Among 12 crystals with the cubic perovskite structure, we are looking for one whose elastic constant C11 is 67.65 GPa, to within 10.00 GPa. Each candidate is calculated in turn with PBEsol in VASP. Earlier calculations give us a starting point: the volume per atom of each candidate, shown in the table below.

| candidate | volume per atom (Å³) |
|---|---|
| BaZrO3 | 14.63 |
| BaLiCl3 | 21.98 |
| LaScO3 | 13.08 |
| RbSnF3 | 20.37 |
| BaLiH3 | 12.18 |
| KMgH3 | 12.56 |
| MoPbO3 | 12.56 |
| YAlRh3 | 17.65 |
| RbPbBr3 | 40.27 |
| ScInO3 | 12.91 |
| GaBiO3 | 11.44 |
| YTiO3 | 11.34 |

Among crystals with the cubic perovskite structure, a larger volume per atom usually goes with a lower elastic constant C11, according to earlier results. This helps us decide which candidate to try next.

The first candidate is GaBiO3, and its elastic constant C11 comes out at 315.29 GPa. We are too high, which points to a crystal with a larger volume per atom. With 21.98 Å³, BaLiCl3 fits, and it gives 74.00 GPa. With that, this crystal meets the target of 67.65 GPa, and no further candidates need checking.